Among 15 films with (010) faces, we want one whose ionisation energy comes to 5.55 eV, within 0.09 eV. The calculations use r2SCAN in the unnamed plane-wave code, one candidate at a time.

From earlier calculations we already know the band gap of each candidate. Here they are:

| candidate | crystal structure | film | band gap (eV) |
|---|---|---|---|
| AlGaIn2Sb4(010) | Cm | 9.1 Å | 1.001 |
| SnPb4Te2S3(010) | I4mm | 9.3 Å | 0.565 |
| MgZnO2(010) | Pmc2_1 | 22.4 Å | 2.138 |
| AlGa4InN6(010) | Cm | 14.7 Å | 2.097 |
| YGaIn2N4(010) | Cm | 8.9 Å | 0.922 |
| CdPbAsP(010) | Cc | 8.6 Å | 0.664 |
| Mg6Se5S(010) | C2/m | 5.7 Å | 0.742 |
| SiSn(010) | Cm | 8.4 Å, H-capped | 1.196 |
| Na5LiC6(010) | Imm2 | 6.1 Å | 3.908 |
| Cu2GeS3(010) | Imm2 | 5.5 Å | 0.182 |
| YS2(010) | C2/m | 4.3 Å | 2.368 |
| In3AsP2(010) | Imm2 | 6.3 Å | 0.755 |
| YCN(010) | C2/m | 5.6 Å | 0.445 |
| BaMgF4(010) | Cmc2_1 | 14.6 Å | 7.609 |
| Mg2CdSeS2(010) | Cmc2_1 | 7.1 Å | 3.049 |

To choose well, we use what earlier results show for films with (010) faces, namely that a larger band gap mostly comes with a higher ionisation energy.

For YGaIn2N4(010), the first one we try, the ionisation energy is 4.50 eV. The value is below the target. We move to a larger band gap and pick YS2(010), with 2.368 eV, which gives 5.60 eV. This crystal matches the target of 5.55 eV, so we are done after two runs.